**Which of the indium-doped crystals reaches the wanted change in volume per atom**

Among 10 indium-doped crystals, the one with a change in volume per atom of 2.71 %, within 0.10 %, was sought by calculating one candidate after another with PBEsol in VASP. Earlier calculations give the distance to the site's neighbours of every candidate, and these values are collected in the following table.

| candidate | crystal structure | defect | mean distance to neighbours (Å) |
|---|---|---|---|
| Sr2CuAsO6 | Fm-3m | In-doped, cell of 40 atoms | 2.062 |
| CoSnO2 | R-3m | In-doped, cell of 28 atoms | 2.271 |
| BaSrTi2O6 | P4mm | In-doped, cell of 40 atoms | 2.117 |
| Hg2TeS | R3m | In-doped, cell of 28 atoms | 2.705 |
| TiCd2SnO6 | R3 | In-doped, cell of 40 atoms | 2.224 |
| Ba2ZrHfO6 | P4/mmm | In-doped, cell of 40 atoms | 2.149 |
| SiGe5N8 | I-4 | In-doped, cell of 28 atoms | 2.078 |
| AlGaB2N4 | Cm | In-doped, cell of 32 atoms | 2.014 |
| ZrZnO3 | R3c | In-doped, cell of 40 atoms | 2.210 |
| ZnNi2O4 | I4_1/a | In-doped, cell of 28 atoms | 2.052 |

Among indium-doped crystals, a larger distance to the site's neighbours has mostly gone along with a smaller change in volume per atom in earlier results, which served as a guide in this search.

The first candidate is In-doped Sr2CuAsO6, whose change in volume per atom comes out as 3.13 %. The value is too high, which points to a crystal with a larger distance to the site's neighbours, and In-doped BaSrTi2O6, whose distance to the site's neighbours is 2.117 Å, yields 2.71 %. This is the crystal the search was looking for, so no further candidates were examined.